The aim here is to find the share of Ge replaced by Zr at which the volume per atom of Pd4SiGe (P-6) reaches 14.29 Å³, within 0.05 Å³. The calculations use PET-OMAD-S in UPET. Only the settings 0, 33.3, 66.7 and 100 % were available for the calculations.

We start at 66.7 %, which gives 14.74 Å³. The value is above the target. With only one run we cannot tell which direction helps, so we try 33.3 % as well, which gives 14.54 Å³.

Still short of the target after a step in the right direction, we move on to 0 % and get 14.27 Å³. The result is within the tolerance, so the search is complete after three runs in total.